Our aim was to tune the biaxial strain in the (001) plane until the strain normal to the plane of Bi5SbTe5Se4 (Cm) came within 0.300 % of 3.123 %. All runs were done in SevenNet 0.13.0 with SevenNet-l3i5+D3(BJ). The calculations could be done at -2.4, -1.2, +1.2 and +2.4 % only.

The first run, at -1.2 %, gives 1.653 %.

Since a crystal that is stretched in a plane usually gets thinner across it and our value was too low, it made sense to try -2.4 % next. That run gave 3.288 %. That is within the tolerance, so the search stops here.